Which of the crystals of the Cu3Au type has the wanted heat capacity at 300 K

The aim is to find, among 14 crystals of the Cu3Au type, one with a heat capacity at 300 K of 24.0 J/(K·mol of atoms), within 0.1 J/(K·mol of atoms). Candidates are calculated one at a time with PET-OMAD-S in UPET.

Earlier calculations give the mean nearest-neighbour distance for each candidate, as listed below.

| candidate | mean nearest-neighbour distance (Å) |
|---|---|
| Ag3Rh | 2.8165 |
| AlAg3 | 2.8409 |
| Ag3Pd | 2.8302 |
| AgIr3 | 2.7441 |
| InPd3 | 2.8070 |
| NaPb3 | 3.4321 |
| LuIn3 | 3.2025 |
| Pt3Ru | 2.7408 |
| Mn3Fe | 2.4360 |
| ScRh3 | 2.7355 |
| SrBi3 | 3.5229 |
| PtRu3 | 2.6861 |
| CaTl3 | 3.3668 |
| Sc3In | 3.1514 |

In earlier results for crystals of the Cu3Au type, crystals with a larger mean nearest-neighbour distance mostly show a higher heat capacity at 300 K, and the candidates are chosen accordingly.

For the first candidate, Pt3Ru, the result is 24.4 J/(K·mol of atoms).

Since the result is too high, PtRu3 is chosen for its smaller mean nearest-neighbour distance (2.6861 Å). It gives 24.0 J/(K·mol of atoms).

The search is complete, since this crystal's result is within the tolerance.